Goal: find the biaxial strain in the (0001) plane at which BN (P6_3/mmc) has a mean nearest-neighbour distance of 1.418 Å, give or take 0.002 Å. Method: rev-vdW-DF2 in VASP 6.6.1. For this check, the available settings are -2.25, -1.5, -0.75 and 0 %, so the answer has to come from one of those.

First run at 0 %: 1.449 Å. The value so far is too high. Since stretching a crystal usually moves its atoms apart, the next run goes to -1.5 %, which gives 1.427 Å.

A straight line through the last two runs reaches the target at about -2.11 %. The nearest available setting is -2.25 %, which gives 1.417 Å. That is within the tolerance, so the search stops here.

Below is the full list of runs, in the order I made them.

```
strain (%)  mean nearest-neighbour distance (Å)
0                                         1.449
-1.5                                      1.427
-2.25                                     1.417
```